Setting the density of Al3Ga2As5 (I-4m2) through the biaxial strain in the (001) plane

At what biaxial strain in the (001) plane does the density of Al3Ga2As5 (I-4m2) reach 4.348 g/cm³, to within 0.007 g/cm³? This is answered with a series of revPBE+D3(BJ) calculations in CP2K 2026.2. Only the settings -1.6, -0.8, 0, +0.8 and +1.6 % are available for runs in this workflow.

We start at 0 %, which gives 4.417 g/cm³. At this point the result is too high. It is known that stretching a crystal usually lowers its density, so the search moves to +0.8 %, obtaining 4.382 g/cm³. A straight line through the last two runs reaches the target at about +1.58 %. The nearest available setting is +1.6 %, which gives 4.349 g/cm³. As this falls within the tolerance, the search is complete after three runs.

All runs from this workflow are summarised in the following table, in order of execution.

| strain (%) | density (g/cm³) |
|---|---|
| 0 | 4.417 |
| 0.8 | 4.382 |
| 1.6 | 4.349 |